Which of 8 crystals of space group Immm has an electron–phonon coupling constant of 0.379, within 0.004? The electron–phonon coupling constant is calculated for one candidate at a time with PBEsol in the unnamed code.

The Fermi velocities of the candidates come from earlier calculations. They are as follows.

```
candidate  mean Fermi velocity (×10⁵ m/s)
PtRu2                                4.90
PtRh2                                4.08
TiMo3                                5.16
Cu2Ag                               10.59
PdRh2                                3.24
NiRh2                                2.71
Rh2Ir                                5.03
Rh2Ru                                5.04
```

Among crystals of space group Immm, those with a higher Fermi velocity mostly have a smaller electron–phonon coupling constant. The search uses this as a guide.

The first candidate is PtRh2. Its electron–phonon coupling constant comes out at 0.406. The result is above the target. The next candidate should have a higher Fermi velocity. PtRu2, at 4.90 ×10⁵ m/s, gives 0.378. That is close enough to 0.379. This crystal is the one looked for.